Which of 10 crystals that contain selenium comes to a band gap of 1.4 eV, within 0.1 eV, was determined through successive LDA (VWN) calculations in FLEUR, one candidate per run. The atomic positions and cell shapes had been optimized beforehand with HSE06. The candidates are listed below together with their known mean atomic masses.

| candidate | structure | mean atomic mass (u) |
|---|---|---|
| Pb2SeS | P4/mmm | 131 |
| ZnAl2Se4 | I-42m | 62 |
| AlCd2AgSe4 | I-42m | 84 |
| CdPb2SeS2 | P-3m1 | 112 |
| MgSe | wurtzite | 52 |
| MgPb2SeS2 | P-3m1 | 97 |
| Bi2SeO2 | I4/mmm | 106 |
| CdSe | wurtzite | 96 |
| Ba3Se2S | Immm | 100 |
| HgPb2SeS2 | P-3m1 | 126 |

Among crystals that contain selenium, a higher mean atomic mass has in earlier results mostly gone with a smaller band gap, which served as a guide in choosing the next candidate.

The search begins with CdSe, which gives 0.3 eV. Too low a value calls for a lower mean atomic mass, so ZnAl2Se4, with 62 u, follows and gives 1.9 eV. This is too high, so a crystal with a higher mean atomic mass is taken next: AlCd2AgSe4, with a mean atomic mass of 84 u. It gives 0.6 eV. The search ended without a match. Taken together, the results and the rule that guided the search place the sought crystal at a mean atomic mass between 62 u and 84 u, yet none of the remaining candidates falls within that interval. The closest value obtained was that of ZnAl2Se4, at 1.9 eV.